Our aim was to locate the strain along [001] under uniaxial stress at which AlCo (CsCl type) has a density of 6.261 g/cm³, allowing a deviation of 0.005 g/cm³, and we did this through a series of optB88-vdW calculations in CP2K. Only the settings -2, -1, 0, +1 and +2 % were available for runs, and no values between them have been computed.

Our starting point was 0 %, where the calculation gave 6.250 g/cm³.

Since stretching a crystal usually lowers its density, and the value found so far was too low, the search shifted to -2 %, where the result was 6.304 g/cm³.

The target therefore lies between the results at -2 % and 0 %, so we ran next at -1 %, which lies between them, and obtained 6.276 g/cm³.

The search ended without a setting that meets the tolerance. The target of 6.261 g/cm³ lies between the results for the neighbouring settings -1 % and 0 %, but neither comes close enough, and the nearer of the two is 0 % with 6.250 g/cm³. A straight line between the two results reaches the target at about -0.4 %.